## Searching phosphorus-doped crystals that contain boron for a target substitution energy

Which of 8 phosphorus-doped crystals that contain boron has a substitution energy of 3.2 eV, within 0.2 eV? This is found by calculations with PET-MAD-S 1.6 in UPET 0.3.1, one candidate at a time.

Earlier calculations give the following values of change in volume per atom for the candidates.

```
candidate,crystal structure,defect,change in volume (%)
WB3,R-3m,"P-doped, cell of 32 atoms",2.67
MgB2,P6/mmm,"P-doped, cell of 72 atoms",1.71
Mn2B,I4/mcm,"P-doped, cell of 24 atoms",2.31
YB6,Pm-3m,"P-doped, cell of 56 atoms",2.48
AlB2,P6/mmm,"P-doped, cell of 72 atoms",2.03
Mo5SiB2,I4/mcm,"P-doped, cell of 32 atoms",1.44
TiB,Pnma,"P-doped, cell of 32 atoms",1.52
YB4,P4/mbm,"P-doped, cell of 40 atoms",2.17
```

Earlier results for phosphorus-doped crystals that contain boron show that those with a larger change in volume per atom mostly have a higher substitution energy. This is used to guide the choice. The first choice is P-doped TiB, with a result of -0.8 eV. The result is too low. A larger change in volume per atom is therefore sought. P-doped YB6 is chosen (2.48 %), and it gives 3.3 eV. This crystal is accordingly the one looked for, and no further crystals are examined.